A target band gap among crystals that contain nitrogen

Among 12 crystals that contain nitrogen, which has a band gap of 1.771 eV? We accept a deviation of 0.090 eV. The band gap comes from LAK calculations in VASP 6.6.1, one candidate at a time. The geometries come from an earlier relaxation with PBEsol.

We already have the mean atomic mass for all candidates. The table lists it.

```json
[
  {"candidate": "Al2Ga4As3N3", "structure": "P3m1", "mean atomic mass (u)": 50.0},
  {"candidate": "Hf2TiNb2N5", "structure": "Immm", "mean atomic mass (u)": 66.1},
  {"candidate": "Sc2TiN2O2", "structure": "P-6m2", "mean atomic mass (u)": 28.3},
  {"candidate": "Al3BN4", "structure": "Pm", "mean atomic mass (u)": 18.5},
  {"candidate": "TaNb7N8", "structure": "Fmm2", "mean atomic mass (u)": 59.0},
  {"candidate": "ZrCrN2", "structure": "P-3m1", "mean atomic mass (u)": 42.8},
  {"candidate": "Ti2SnN2O", "structure": "I4mm", "mean atomic mass (u)": 43.1},
  {"candidate": "InNO3", "structure": "R3m", "mean atomic mass (u)": 35.4},
  {"candidate": "Sr2TiN2Cl2", "structure": "I4/mmm", "mean atomic mass (u)": 46.0},
  {"candidate": "Al2GaInN4", "structure": "P3m1", "mean atomic mass (u)": 36.8},
  {"candidate": "TaWN2", "structure": "P-6", "mean atomic mass (u)": 98.2},
  {"candidate": "Y2GaN3", "structure": "P3m1", "mean atomic mass (u)": 48.3}
]
```

Among crystals that contain nitrogen, those with a higher mean atomic mass mostly have a smaller band gap, according to earlier results. The search follows this.

The first calculation, for Hf2TiNb2N5, gives a band gap of 0.000 eV.

The value is too low. Next comes Ti2SnN2O, whose mean atomic mass is lower, at 43.1 u. It gives 0.000 eV.

That is too low. So we take a crystal with a lower mean atomic mass: Al3BN4, at 18.5 u. It gives 5.301 eV.

Assuming a straight line through the last two results, the target lies at a mean atomic mass of about 34.9 u. We pick InNO3, whose mean atomic mass of 35.4 u is closest, and get 2.258 eV.

With a straight line through the last two results, we expect the target near a mean atomic mass of 38.1 u. We take Al2GaInN4 (36.8 u) and get 2.000 eV.

Since the value is too high, the next candidate has a higher mean atomic mass. That is ZrCrN2, with 42.8 u. Its result is 0.000 eV.

This search found nothing. The target was 1.771 eV. Read with the search rule, the results so far put the mean atomic mass of the wanted crystal between 36.8 u and 42.8 u. No remaining candidate has a mean atomic mass in that range. The nearest result was 2.000 eV, for Al2GaInN4.